## Selecting a crystal from films with (11-20) faces by its ionisation energy

I search 13 films with (11-20) faces for an ionisation energy of 5.648 eV, within 0.040 eV, calculating each candidate in turn with LDA in PySCF 2.15.1. The crystal structures used here had been relaxed beforehand with PBE. The table gives the band gap of each candidate, taken from earlier calculations.

```
candidate,crystal structure,film,band gap (eV)
Hg2TeSe(11-20),P3m1,9.1 Å,0.74
SnPb2Se2S(11-20),P3m1,6.5 Å,0.48
GeSn4Te4Se(11-20),R3m,8.8 Å,0.65
Al5AsP4(11-20),R3m,7.9 Å,1.31
SiC2(11-20),P3m1,5.9 Å,0.35
GeSn2Pb(11-20),P3m1,4.6 Å,0.25
Pb2TeS(11-20),R-3m,4.4 Å,1.41
Al2InP3(11-20),P3m1,6.0 Å,0.55
CdSnTe2(11-20),R-3m,4.4 Å,0.77
SnPbSeS(11-20),R3m,4.3 Å,1.24
SnC(11-20),P3m1,3.6 Å,0.36
AlInAs2(11-20),R3m,4.2 Å,1.72
InBP2(11-20),P3m1,3.7 Å,0.84
```

Among films with (11-20) faces, a larger band gap has mostly gone with a higher ionisation energy in earlier results, and this guides my choice. I start with GeSn4Te4Se(11-20), which gives 4.936 eV. Too low, so I move to a larger band gap and pick Pb2TeS(11-20) (1.41 eV). The result is 5.141 eV. Since this falls short, the next candidate should have a larger band gap. I choose AlInAs2(11-20), at 1.72 eV, and get 5.656 eV. The result lies within the tolerance, so this crystal is the one sought.